For Hg2TeS (P-4m2), we look for the biaxial strain in the (001) plane at which the mean nearest-neighbour distance comes to 2.673 Å, allowing 0.001 Å either way. We use r2SCAN in VASP 6.6.1 for each calculation. The available settings are -1, -0.5, 0, +0.5 and +1 %, and runs can only be done at these values.

The first run, at 0 %, gives 2.667 Å. The value so far is too low. Since stretching a crystal usually moves its atoms apart, the next run uses +1 %, and it gives 2.673 Å. This falls within the tolerance, so the search is finished.